### Search among crystals of three elements for a target formation energy

Runs with PBEsol in VASP 6.6.1 are used to find a crystal with a formation energy of -1.946 eV/atom, within 0.090 eV/atom. There are 15 crystals of three elements to choose from, and they are calculated one at a time.

The candidates and their known mean atomic mass are listed below.

```
candidate         mean atomic mass (u)
Si6GePb3 (R3m)                    86.3
Co3Ge2Te2 (R-3m)                  82.5
MgZnO2 (Pna2_1)                   30.4
CdNiPb8 (C222)                   182.9
Mg3AsH3 (Pm-3m)                   21.6
Al2Si2O7 (Fd-3m)                  20.2
CsMgSb (P4/nmm)                   93.0
Co3Ni2Pd (P3m1)                   66.8
ZnCu3Pd2 (P-3m1)                  78.1
ZrGe3O8 (I-42m)                   36.4
TaNbAs4 (P2/m)                    95.6
ZrWC2 (P4/mmm)                    74.8
YInN2 (R3m)                       57.9
Al2CoNi (P4/mmm)                  42.9
AgAuSe (Cmcm)                    127.9
```

The choice of candidates is guided by earlier results. For crystals of three elements, those with a higher mean atomic mass mostly have a higher formation energy. The first run is for ZrWC2. It gives -0.379 eV/atom. This is above the target. The next crystal is Al2Si2O7, whose mean atomic mass of 20.2 u is lower. It gives -2.752 eV/atom. By a straight line through the last two points, the target lies near a mean atomic mass of 38.7 u. Of the candidates left, ZrGe3O8 is closest, with 36.4 u. It yields -2.075 eV/atom. The straight line through the last two results points to a mean atomic mass of about 39.5 u. The next candidate is Al2CoNi, at 42.9 u. Its value is -0.644 eV/atom. The mean atomic mass of the wanted crystal is expected between 36.4 u and 42.9 u. This follows from the results so far and the rule used in the search. No untried candidate falls between these values. The search closes after four runs. The nearest result is that of ZrGe3O8, at -2.075 eV/atom.